### Searching crystals that contain gallium for a target mean nearest-neighbour distance

The task is to pick out, from 9 crystals that contain gallium, one with a mean nearest-neighbour distance of 1.9217 Å within 0.0300 Å. The candidates are calculated singly with PBEsol in the unnamed plane-wave code.

Each candidate's mean atomic mass is known in advance, and the list is below.

```
candidate    structure  mean atomic mass (u)
GaAl3N4           Amm2                  25.8
AlGaAg2S4         P3m1                  55.1
Ga8SbP7          F-43m                  56.0
Ti2GaPt2Sb       I-42d                 112.9
GaFe2Si          P-6m2                  52.4
Ga5AsP4             Cm                  54.7
Al2Ga3InN6        P3m1                  38.5
NbGaO4            P2/c                  37.8
Al3GaIn2Sb6       P3m1                  92.6
```

Earlier results for crystals that contain gallium show that those with a higher mean atomic mass mostly have a larger mean nearest-neighbour distance. We use this to guide the choice.

Starting with Ga8SbP7, we get a mean nearest-neighbour distance of 2.3725 Å. The value is too high, so we went for GaAl3N4, which has a lower mean atomic mass of 25.8 u. It gives 1.8800 Å. A linear estimate from the last two results points to a mean atomic mass near 28.4 u. The nearest remaining candidate is NbGaO4 (37.8 u), which gives 1.9200 Å. That matches the target of 1.9217 Å, so this crystal is our answer and the search is done.